**Mean nearest-neighbour distance search among crystals that contain cadmium**

Task: find which of 14 crystals that contain cadmium has a mean nearest-neighbour distance of 2.50 Å, within 0.02 Å. Mean nearest-neighbour distance calculated one candidate at a time with r2SCAN in VASP.

Listed below: candidates and mean atomic mass (known beforehand).

```
candidate	structure	mean atomic mass (u)
La2CdRh2	P4/mbm	119.2
ZnCd5O6	P-3m1	60.3
CdCu2GeTe4	Ama2	102.8
Cd2Ge2Br3N3	R3	65.2
Cd2GeSnAs4	I-42m	89.5
Cd2Hg2SeS3	P3m1	100.1
CaBe6CdS8	P-42m	28.9
MgZnCd2Te4	Cm	103.1
ZnAl2In2CdO8	Imm2	42.1
Mg5CdTe6	Cm	83.3
ZnCd2HgSe4	Pm	100.8
ScCdPS	R3m	55.1
ZnCd2Hg2Te5	R3m	132.9
MgCd4HgSe3S3	Cm	84.0
```

Among crystals that contain cadmium, those with a higher mean atomic mass have mostly had a larger mean nearest-neighbour distance in earlier results, so the search uses mean atomic mass as a guide. Began with MgCd4HgSe3S3, which gives 2.55 Å. Above target. The next candidate, Mg5CdTe6, has a lower mean atomic mass of 83.3 u and returns 2.80 Å. Against the heuristic: Mg5CdTe6 is further from the target. Mean atomic mass is not all that counts. Continuing. With the result too high, I turned to ScCdPS, which has a lower mean atomic mass (55.1 u), and obtained 2.50 Å. That meets the target of 2.50 Å, so this crystal is the one looked for. Stopped after three runs.